## Search for the biaxial strain in the (001) plane that gives PbSe (rock salt) a target in-plane stress

Sought: the biaxial strain in the (001) plane at which the in-plane stress of PbSe (rock salt) reaches -2.2 GPa, within 0.2 GPa. This is answered by calculations with PBE in Quantum ESPRESSO 7.5. No settings other than -1.6, -0.8, +0.8 and +1.6 % are available for runs.

First, -0.8 % is tried, giving -1.1 GPa.

The value so far is too high. Since more stretching needs more tensile stress, -1.6 % was run next. It gave -2.2 GPa.

This result lies within the tolerance, so no further runs are needed. Total: two runs.